Using VASP 6.6.1 with r2SCAN, we search for the strain along [100] under uniaxial stress at which CdCu2SnTe4 (I-42m) reaches a mean nearest-neighbour distance of 2.648 Å, within 0.001 Å. Calculations are available only at the following settings: -1.5, 0, +1.5 and +3 %.

At 0 %, the first calculation gives 2.645 Å. The value so far is too low. Since stretching a crystal usually moves its atoms apart, the next setting should lie on the side this indicates, so we try +1.5 %. It gives 2.648 Å. With this, the target of 2.648 Å is met within the tolerance, and the search is complete.